Which biaxial strain in the (001) plane gives TiNb3CN3 (P4/mmm) a volume per atom of 10.491 Å³, within 0.030 Å³? To find out, we ran PET-OMat-S calculations in UPET 0.3.1 at several settings. We were able to run the calculations at -2, -1, 0, +1 and +2 %, and at no other settings.

The initial setting is 0 %, and it gives 10.833 Å³.

With the value too high, the choice of the next setting follows from the fact that stretching a crystal usually gives it more volume. Accordingly, -2 % is tried next, and it yields 10.511 Å³. This is within the tolerance of the target, so the search ends here.